**Minimum direct gap of LiSiNO (Pca2_1) as a function of thickness of a film with (100) faces**

For LiSiNO (Pca2_1), we look for the thickness of a film with (100) faces that gives a minimum direct gap of 3.51 eV within 0.01 eV. The minimum direct gap is calculated with PBE, using SIESTA 5.4.2. Runs can be done at 5.2, 7.9, 10.5 and 13.1 Å, and at no other setting.

Run 1 is at 7.9 Å and gives 3.54 eV.

Too high. A single run does not say which way to change the setting, so the next run is at 5.2 Å. It gives 3.51 eV. This meets the target: at 5.2 Å, the result is 3.51 eV.